Our goal is a minimum direct gap of 1.273 eV for YSc2N3 (I4/mmm), within 0.007 eV, and the setting we can change is the biaxial strain in the (001) plane. We find it by running HSEsol calculations in VASP. The atomic positions and cell shapes come from an earlier relaxation with r2SCAN. Before we look for an answer, keep in mind that calculations can only be run at a fixed set of settings, namely 0, +0.8, +1.6 and +2.4 %.

To start, we run the calculation at +2.4 %. It gives 1.347 eV.

A value that is too high at an extreme setting narrows the search a good deal: only the settings on one side are left. Following this, we move on to +0.8 %. The calculation gives 1.286 eV.

That step helped, but the target is still ahead. We continue in the same direction to 0 %, which gives 1.253 eV.

The search ends without a matching setting. The target of 1.273 eV lies between the results for 0 % and +0.8 %, which are neighbouring settings, but neither result is within the tolerance. The closer of the two is +0.8 %, with 1.286 eV. A straight line between the two results would reach the target at about +0.48 %.

The following table gathers the runs we have just walked through, from first to last.

| strain (%) | minimum direct gap (eV) |
|---|---|
| 2.4 | 1.347 |
| 0.8 | 1.286 |
| 0 | 1.253 |